Suppose we need the volume per atom of Zr2Hf3C2N3 (Cm) to be 12.145 Å³, to within 0.050 Å³. At which biaxial strain in the (100) plane does that happen? Calculations with PET-OMAD-S in UPET 0.3.1 can tell us. Before you choose, check which settings are available. The calculations exist only for -3, -1.5, 0, +1.5 and +3 %.

As a first run, we take 0 %. This gives 11.897 Å³. So far the value is too low. Since stretching a crystal usually gives it more volume, the next setting should lie on the side this points to, so we try +1.5 %. It gives 12.141 Å³. With 12.141 Å³ at +1.5 %, we have reached the target. The search took two runs.